Among 9 crystals that contain magnesium, we search for a minimum optical phonon frequency of 50.3 cm⁻¹, with a tolerance of 4.0 cm⁻¹. The minimum optical phonon frequency is calculated for one candidate after another, with PBEsol in VASP 6.6.1.

The table below gives the known mean atomic mass of every candidate.

| candidate | mean atomic mass (u) |
|---|---|
| MgZnPI (P3m1) | 61.89 |
| Mg2SnSe3 (Immm) | 67.37 |
| MgBeO2 (P3m1) | 16.33 |
| Mg3CdO4 (Pm-3m) | 31.17 |
| KMgCl3 (cubic perovskite) | 33.95 |
| Mg2SiO4 (I-42d) | 20.10 |
| BaMg2 (P6_3/mmc) | 61.98 |
| Y3Mg2In (P-3m1) | 71.69 |
| Mg2ZnCdS4 (Pm) | 44.33 |

The choice was guided by earlier results for crystals that contain magnesium. In that group, those with a higher mean atomic mass mostly have a lower minimum optical phonon frequency.

Our first candidate is MgZnPI, with a calculated minimum optical phonon frequency of 61.5 cm⁻¹. This is too high. So we pick a crystal with a higher mean atomic mass: BaMg2, with 61.98 u. It gives 49.0 cm⁻¹. That matches the target of 50.3 cm⁻¹ within the tolerance. The search ends with this crystal.